### The Young's modulus across crystals that contain aluminium: finding a match

The task is to find, among 13 crystals that contain aluminium, a crystal whose Young's modulus is 96.81 GPa to within 1.00 GPa. Each candidate is calculated in turn with GFN1-xTB, using tblite 0.8.0. From earlier calculations we know the mean nearest-neighbour distance of each candidate, and these values are collected in the table that follows.

```
candidate          mean nearest-neighbour distance (Å)
Al2Ga2SbAsP2 (Pm)                                 2.41
Al4Ga2As5P (Cm)                                   2.41
Al2Ga5InP8 (Cm)                                   2.42
Al3BAs2P2 (P3m1)                                  2.26
Al6As3P2N (P31m)                                  2.22
AlGa3In2P6 (Cm)                                   2.49
Al7SbAs2P4 (Cm)                                   2.39
Al4GaInAs2P4 (C2)                                 2.41
Al3Ga3AsP5 (Cm)                                   2.40
Al4GaP5 (R3m)                                     2.40
Al5In2P7 (I-4m2)                                  2.43
Al3Ga3As5P (Cm)                                   2.42
AlIn3P4 (P3m1)                                    2.51
```

Earlier results for crystals that contain aluminium show that those with a larger mean nearest-neighbour distance mostly have a lower Young's modulus, and we use this to guide the choice of candidates.

As a first candidate we take Al2Ga5InP8, which gives 95.37 GPa. That falls short of the target, so we move to Al2Ga2SbAsP2, which has a smaller mean nearest-neighbour distance of 2.41 Å. The calculation gives 79.58 GPa. The rule of thumb fails for Al2Ga2SbAsP2, whose result lies further from the target than before. The mean nearest-neighbour distance alone does not settle the matter, and we carry on. Since we are below the target, the next candidate should have a smaller mean nearest-neighbour distance. We choose Al3BAs2P2, whose mean nearest-neighbour distance is 2.26 Å, and get 96.68 GPa. So Al3BAs2P2 is the crystal we were looking for, with a value of 96.68 GPa, found after three runs.